Selecting by ionisation energy among films that contain gallium

In this section I look among 10 films that contain gallium for one whose ionisation energy is 5.9 eV, to within 0.1 eV. Each candidate was calculated in turn with PBE, using GPAW 26.7.0. From earlier calculations, the band gap of each candidate is already known. I list these values in the following table.

<table>
<tr><th>candidate</th><th>crystal structure</th><th>film</th><th>band gap (eV)</th></tr>
<tr><td>Na2LiGaAs2(110)</td><td>Cmce</td><td>13.9 Å</td><td>0.72</td></tr>
<tr><td>AlGaSbAs(11-20)</td><td>R3m</td><td>10.6 Å</td><td>0.56</td></tr>
<tr><td>GaIn2Sb2As(100)</td><td>Imm2</td><td>8.9 Å</td><td>0.75</td></tr>
<tr><td>AlGa5N6(10-10)</td><td>P31m</td><td>14.4 Å</td><td>1.96</td></tr>
<tr><td>GaAlP2(11-20)</td><td>R3m</td><td>5.8 Å</td><td>0.52</td></tr>
<tr><td>AlGaAsN(11-20)</td><td>R3m</td><td>7.2 Å</td><td>0.43</td></tr>
<tr><td>AlGa2As3(100)</td><td>Imm2</td><td>10.2 Å</td><td>0.85</td></tr>
<tr><td>Ga2BAs3(11-20)</td><td>P3m1</td><td>7.7 Å</td><td>0.78</td></tr>
<tr><td>GaAlAs2(100)</td><td>C2</td><td>8.1 Å</td><td>1.13</td></tr>
<tr><td>GaCuSe2(110)</td><td>I-42d</td><td>8.1 Å</td><td>0.99</td></tr>
</table>

In earlier results for films that contain gallium, the band gap and the ionisation energy have mostly risen together, a larger band gap going with a higher ionisation energy. I follow this trend in picking the next candidate.

For GaIn2Sb2As(100), the first candidate, I obtain 4.6 eV. Since the value falls short of the target, the next candidate should have a larger band gap. I chose AlGa5N6(10-10) (1.96 eV) and obtained 5.9 eV. The search is over: this is the crystal that meets the target of 5.9 eV.